**Point defects in crystals that contain sulfur: selection by change in volume per atom**

Target: change in volume per atom of -3.62 %, tolerance 0.10 %, among 14 point defects in crystals that contain sulfur. Change in volume per atom is computed per candidate, using SevenNet-0+D3(BJ) in SevenNet.

Distance to the site's neighbours of the candidates, from earlier calculations:

| candidate | crystal structure | defect | mean distance to neighbours (Å) |
|---|---|---|---|
| Zn2CdHgS4 | P3m1 | Al-doped, cell of 32 atoms | 2.30 |
| HfSnSe2S2 | P3m1 | F-doped, cell of 24 atoms | 2.29 |
| HfSeS | P3m1 | Ga-doped, cell of 24 atoms | 2.56 |
| W3MoS8 | Pmm2 | Br-doped, cell of 24 atoms | 2.62 |
| GaInS2 | R3m | Hg-doped, cell of 28 atoms | 2.58 |
| ZrSnSe2S2 | P3m1 | 25% As | 2.70 |
| Mo4TeSe4S3 | Pm | P-doped, cell of 24 atoms | 2.44 |
| MoS2 | P6_3/mmc | Cl-doped, cell of 24 atoms | 2.51 |
| NaGaS2 | I-42d | Cd-doped, cell of 32 atoms | 2.64 |
| Al2CdS4 | spinel | 6.25% As | 2.48 |
| Ga2In2SeS3 | P3m1 | Cl-doped, cell of 32 atoms | 2.66 |
| GaIn3Se2S2 | P3m1 | 25% I | 3.04 |
| Sn2SeS3 | P3m1 | Ga-doped, +1% biaxial strain in the (0001) plane, cell of 24 atoms | 2.53 |
| ZnCd2Se2S | Cm | 16.7% Cu | 2.40 |

Earlier results on point defects in crystals that contain sulfur show a trend: where distance to the site's neighbours is larger, change in volume per atom is mostly larger. Candidates are chosen with this in mind. Al-doped Zn2CdHgS4 is run first and gives 0.26 %. This is too high, so a crystal with a smaller distance to the site's neighbours comes next: F-doped HfSnSe2S2, whose distance to the site's neighbours is 2.29 Å. It gives -3.56 %. The result is close enough to -3.62 %, so this crystal is the one. Search finished.